The aim is to find, among 11 crystals that contain arsenic, one with a band gap of 1.42 eV, to within 0.06 eV. Candidates are calculated one after another with RPBE, using GPAW.

Here are the mean nearest-neighbour distances of all candidates, taken from earlier calculations.

| candidate | structure | mean nearest-neighbour distance (Å) |
|---|---|---|
| Al5GaAs6 | Pmm2 | 2.503 |
| Ge3As4 | P-43m | 2.528 |
| Ga3AsP2 | Imm2 | 2.434 |
| AlAs | zinc blende | 2.502 |
| Ga2BiAs | P-4m2 | 2.633 |
| Li4Zn4AsP3 | P-43m | 2.537 |
| In2SbAs | P-4m2 | 2.772 |
| Li2Zn2AsP | P-4m2 | 2.553 |
| Al2AsP | F-43m | 2.433 |
| Al2AsP | Ima2 | 2.430 |
| Ga2AsP | R3m | 2.447 |

Among crystals that contain arsenic, a larger mean nearest-neighbour distance has mostly gone with a smaller band gap in earlier results. The search uses this to pick candidates.

The first candidate is Ga3AsP2, with a band gap of 0.89 eV. Below the target. Next is Al2AsP (Ima2), with a mean nearest-neighbour distance of 2.430 Å, which is smaller. The calculation gives 1.41 eV. That matches the target 1.42 eV within the tolerance, and the search ends after two runs.